Lattice parameter a of NiCu (P3m1) as a function of pressure

Sought: the pressure that gives NiCu (P3m1) a lattice parameter a of 2.441 Å ± 0.001 Å. Method: LDA. Program: CP2K. Calculations are available only at 0, 2, 4 and 8 GPa.

The first run, at 0 GPa, gives 2.453 Å.

The result is too high. The next setting, 4 GPa, was taken on the side indicated by the fact that pressure usually shortens the lattice parameters. It gave 2.439 Å.

Runs at 0 GPa and 4 GPa enclose the target. The intermediate setting 2 GPa gives 2.446 Å.

The search ends without a match. Settings 2 GPa and 4 GPa are neighbours and their results enclose 2.441 Å, yet both fall outside the tolerance. Closest: 4 GPa, 2.439 Å. Interpolated setting for the target: about 3.4 GPa.